### The biaxial strain in the (11-20) plane required for a given band gap of GaP (wurtzite)

The band gap of GaP (wurtzite) depends on the biaxial strain in the (11-20) plane. The setting at which it reaches 1.231 eV, within 0.030 eV, is located here by calculations with LDA in Elk 10.4.9. These calculations start from structures that had been relaxed with PBEsol. Only the settings 0, +1.5, +3 and +4.5 % are accessible to calculation.

Starting at +4.5 %, one obtains 0.700 eV.

The next run uses +3 % and gives 0.974 eV. It was chosen because the first run, at a setting at one end of the range, had given a value that was too low, which left only settings on one side.

According to a straight line through the last two points, the target lies at about +1.6 %. Of the available settings, +1.5 % is nearest. It yields 1.156 eV.

Proceeding further in the same direction, the next run is made at 0 %. It gives 1.219 eV.

The deviation from the target is within the tolerance, and the search ends here.

The following table gives all runs in the order in which they were made.

```json
[
  {"strain (%)": 4.5, "band gap (eV)": 0.700},
  {"strain (%)": 3, "band gap (eV)": 0.974},
  {"strain (%)": 1.5, "band gap (eV)": 1.156},
  {"strain (%)": 0, "band gap (eV)": 1.219}
]
```